### Screening crystals of space group P3m1 for a target volume per atom

One candidate at a time, the volume per atom is calculated with MACE-MPA-0 in MACE 0.3.16 until one of 14 crystals of space group P3m1 gives 10.937 Å³ within 0.800 Å³. Each candidate's mean atomic mass is already available:

```
candidate,mean atomic mass (u)
Si3Sn5,84.7
ScAl3In2N6,36.6
ScCuTe2,90.9
AlGaIn2Sb4,101.7
HgPbS2,118.0
CuAg2Bi,122.1
SiGe11,68.9
Co5Ni2Si2Ge2,55.8
SiGe5Sn2,78.6
Si3GeSn2,65.7
Ti2NbCN2,38.1
ZrTaAlC,77.8
Zr2NbW3N6,75.9
MgCd2Cu3O6,44.6
```

Guide for the search: in crystals of space group P3m1, earlier results pair a higher mean atomic mass mostly with a larger volume per atom. First run on MgCd2Cu3O6: 13.058 Å³. A lower mean atomic mass should lower the result. Candidate Ti2NbCN2 (38.1 u) gives 10.169 Å³. The target was 10.937 Å³, and this crystal meets it. Search stopped after two runs.